**Target minimum direct gap within a set of crystals that contain silicon**

Which of 15 crystals that contain silicon has a minimum direct gap of 1.80 eV, within 0.20 eV? To answer this, candidates are calculated one after another using LDA in PySCF 2.15.1. Structural relaxation was carried out separately, with PBEsol, before the present calculations were run. The table below lists the known mean atomic mass of each candidate.

| candidate | structure | mean atomic mass (u) |
|---|---|---|
| SnSiO4 | Cmmm | 35.1 |
| SiGe3C4 | P-43m | 36.8 |
| SiGe | wurtzite | 50.4 |
| ZrSiC2 | R3m | 35.8 |
| SiO2 | P4_12_12 | 20.0 |
| Si3Ge5 | P-43m | 55.9 |
| Li2HgSiTe3S | Cm | 82.2 |
| Si5GeN8 | F-43m | 23.2 |
| Si3Ge | P3m1 | 39.2 |
| SiO2 | rutile | 20.0 |
| Si14GeC | P-42m | 29.9 |
| ZnSiAs2 | I-42d | 60.8 |
| SiGeO4 | Cmmm | 27.5 |
| SiC | zinc blende | 20.0 |
| GeSiO3 | cubic perovskite | 29.7 |

The choice is guided by earlier results for crystals that contain silicon, in which a higher mean atomic mass usually accompanies a smaller minimum direct gap. A first calculation, for SiO2 (rutile), returns 5.00 eV. Since the result is above the target, SiGe is chosen next for its higher mean atomic mass of 50.4 u. Its result is 0.46 eV. Drawing a straight line through the two latest results gives a mean atomic mass of about 41.4 u. Si3Ge, with 39.2 u, is the nearest of those remaining and gives 0.71 eV. This is too low, so a crystal with a lower mean atomic mass comes next: GeSiO3, whose mean atomic mass is 29.7 u. It gives 2.37 eV. A straight line through the two most recent results gives an estimated mean atomic mass of 33.0 u for the target. SnSiO4, whose mean atomic mass of 35.1 u is the nearest available, gives 1.87 eV. The result is within tolerance of the target, which identifies this as the crystal sought.